## The biaxial strain in its plane at which WSe2 (single layer) attains a prescribed minimum direct gap

This search seeks the biaxial strain in its plane for which the minimum direct gap of WSe2 (single layer) equals 1.413 eV within 0.020 eV. All runs are rSCAN calculations in GPAW 26.7.0. Only the settings 0, +1, +2 and +4 % are available for calculation.

The first run, at +4 %, gives 1.220 eV. A value that is too low at the end of the range leaves only one direction open. This was the case for the first run. The next run used +1 %. The calculation gave 1.527 eV. From a straight line through the last two results, the target lies at about +2.1 %. The next run is at +2 % and gives 1.414 eV. The deviation from 1.413 eV is within the tolerance. In total, the search took three runs.